# Volume per atom of BN (P6_3/mmc) as a function of strain along [11-20] under uniaxial stress

Goal: find the strain along [11-20] under uniaxial stress at which the volume per atom of BN (P6_3/mmc) reaches 8.99 Å³, within 0.01 Å³. Calculations with rev-vdW-DF2 in VASP 6.6.1. The available settings are 0, +0.8, +1.6 and +2.4 %, and no others can be run.

At 0 % the result is 8.93 Å³.

As stretching a crystal usually gives it more volume, a value that is too low calls for a step toward +0.8 %. That run gives 8.99 Å³. That meets the target of 8.99 Å³ within tolerance. Search closed after two runs.